Here we search 13 crystals of four elements for one with an elastic constant C33 of 178.70 GPa, accepting a deviation of 10.00 GPa. The calculations, made one candidate at a time, use SevenNet-l3i5+D3(BJ) in SevenNet. We start from earlier calculations, which provide the volume per atom of each candidate. The following table summarizes them.

| candidate | volume per atom (Å³) |
|---|---|
| ZnInTlO4 (R3m) | 13.95 |
| InCu2BSe4 (I-4) | 20.46 |
| KLiTa2O6 (R3) | 12.39 |
| ScGaIn2O6 (R3) | 11.89 |
| Al2GaInN4 (P-42m) | 11.84 |
| Ca2TiSiO6 (P4/mmm) | 10.42 |
| HfSnSe3S (P3m1) | 24.55 |
| MgSn2PbO4 (I4mm) | 18.05 |
| Ca2TaAlO6 (P4/mmm) | 11.65 |
| Zn3AlGaO6 (R3m) | 11.00 |
| Y2ScAlN4 (P-42m) | 15.02 |
| ScAlCu2O4 (P-3m1) | 11.32 |
| AlGa2InO6 (P-3m1) | 10.82 |

Among crystals of four elements, a larger volume per atom has mostly gone together with a lower elastic constant C33 in earlier results. This helps us decide which candidate to try next. The first candidate is KLiTa2O6, with a calculated elastic constant C33 of 205.93 GPa. We are above the target, so we look for a larger volume per atom. The choice falls on ZnInTlO4, with 13.95 Å³, which gives 172.23 GPa. This is the crystal we were looking for, and the search ends here after two runs.